Which of the crystals that contain yttrium has the wanted volume per atom?

This example searches 12 crystals that contain yttrium for a volume per atom of 25.503 Å³, within 0.700 Å³. Using the unnamed code with PBEsol, we calculate the candidates one by one.

The table below gives the known mean atomic mass of each candidate.

| candidate | structure | mean atomic mass (u) |
|---|---|---|
| Y2ScGaN4 | Pm | 43.56 |
| YInF6 | P4/mmm | 39.71 |
| YHf2B6 | R-3m | 56.75 |
| YAl3O6 | R3 | 26.58 |
| YGaN2 | P3m1 | 46.66 |
| Y5AuTe4 | I4/m | 115.19 |
| LuYNi2Sb2 | P-4m2 | 104.13 |
| Y3Sc4N7 | R-3m | 38.90 |
| Y2ZnPt | P4/mmm | 109.57 |
| YIr5 | P6/mmm | 175.00 |
| Y2CuPSe2 | I-4m2 | 71.71 |
| Y2CrCoO6 | P-6m2 | 38.47 |

Among crystals that contain yttrium, earlier results show a general pattern: where the mean atomic mass is higher, the volume per atom is mostly larger as well. This helps guide the search.

1. For the first candidate, Y3Sc4N7, the volume per atom is 12.481 Å³.
2. As the value falls short of the target, a crystal with a higher mean atomic mass is chosen next. This is Y2ZnPt, at 109.57 u, and the result is 21.205 Å³.
3. That is too low, so the next candidate should have a higher mean atomic mass: Y5AuTe4, at 115.19 u. It gives 27.615 Å³.

After three runs, it is worth taking stock. The rule behind the search, together with the values computed so far, places the wanted mean atomic mass between 109.57 u and 115.19 u. None of the candidates left to try has a value in that interval, so the search stops at this point. Of the crystals computed, Y5AuTe4 came closest, at 27.615 Å³.